This section searches for the strain along [100] under uniaxial stress at which BaTiO3 (Amm2) has a band gap of 2.09 eV, within 0.01 eV. The runs use PBE in SIESTA. The data set covers 0, +1.5, +3 and +4.5 % and no intermediate settings.

The search opens with a run at 0 %, which gives 2.29 eV. A first run at the edge of the range gave a value that was too high. Because settings remain on one side only, +1.5 % is tried next. It gives 2.22 eV. By a linear estimate from the last two runs, the target lies at about +4.3 %. Running at +4.5 %, the nearest available setting, gives 2.09 eV. With the target of 2.09 eV met within the tolerance, the search ends.